Candidates with a given energy above the bulk from sheets that contain cadmium

The target is an energy above the bulk of 0.55 J/m², with a tolerance of 0.01 J/m², among 8 sheets that contain cadmium. Each candidate is calculated in turn with r2SCAN+D3(BJ) in GPAW.

Each candidate's mean nearest-neighbour distance comes from earlier calculations and is shown in the following table.

| candidate | form | mean nearest-neighbour distance (Å) |
|---|---|---|
| CdPbTe2 | single layer | 2.87 |
| CdMoTeO6 | single layer | 1.85 |
| CdSnS2 | 2 layers | 2.54 |
| CdBr2 | 5 layers | 2.78 |
| CdCl2 | 5 layers | 2.64 |
| CdSnTeSe | 3 layers | 2.75 |
| CdGeBr6 | 2 layers | 2.53 |
| CdI2 | single layer | 3.00 |

Guided by earlier results for sheets that contain cadmium, the search assumes that a larger mean nearest-neighbour distance mostly means a lower energy above the bulk.

For CdPbTe2, the first candidate, the result is 0.26 J/m². The result falls short of the target. Moving to a smaller mean nearest-neighbour distance, the next candidate is CdMoTeO6 (1.85 Å), which gives 0.55 J/m². This is the crystal that was looked for, so the search ends here.